Looking through crystals of space group Pnma for the required maximum zone-centre phonon frequency without LO shift

I have 14 crystals of space group Pnma to choose from, and I want one with a maximum zone-centre phonon frequency without LO shift of 218.3 cm⁻¹ within 10.0 cm⁻¹. I compute the maximum zone-centre phonon frequency without LO shift for one candidate at a time, with PET-OMat-S+D3(BJ) in UPET 0.3.1. For every candidate I already have the mean atomic mass, given in this table.

```
candidate	mean atomic mass (u)
FeB2	26
BaCl2	69
BaI2	130
HfPtSi	134
SbBrO	73
LaScSe3	84
Rb3LiGe4	69
SbSeBr	94
Sb2Te3	125
SbSBr	78
Sb2S3	68
ScSbSe3	81
CaMgSi	31
Sb2Se3	96
```

To choose the next candidate, I relied on earlier results for crystals of space group Pnma: in these, a higher mean atomic mass mostly comes with a lower maximum zone-centre phonon frequency without LO shift.

Starting with LaScSe3, I get 269.8 cm⁻¹ for the maximum zone-centre phonon frequency without LO shift. The value is above the target. I therefore chose SbSeBr, with its higher mean atomic mass of 94 u, and got 212.7 cm⁻¹. This crystal is the one that matches the target of 218.3 cm⁻¹, so the search is complete.